Biaxial strain in the (001) plane needed for a given mean nearest-neighbour distance in CaF2 (fluorite)

The aim is to find the biaxial strain in the (001) plane at which CaF2 (fluorite) has a mean nearest-neighbour distance of 2.3569 Å, within 0.0020 Å. Method: PBE in SIESTA 5.4.2. Calculations can be done at -3, -2, -1 and 0 % and at no other setting.

Starting at 0 % gives 2.3904 Å.

-1 % comes next, because stretching a crystal usually moves its atoms apart and the value so far is too high. It gives 2.3791 Å.

A linear estimate from the last two runs puts the target near -3.0 %. The closest setting, -3 %, gives 2.3565 Å.

This is within the tolerance of the target, so the search ends.

All runs described above are collected here in the order of execution.

| strain (%) | mean nearest-neighbour distance (Å) |
|---|---|
| 0 | 2.3904 |
| -1 | 2.3791 |
| -3 | 2.3565 |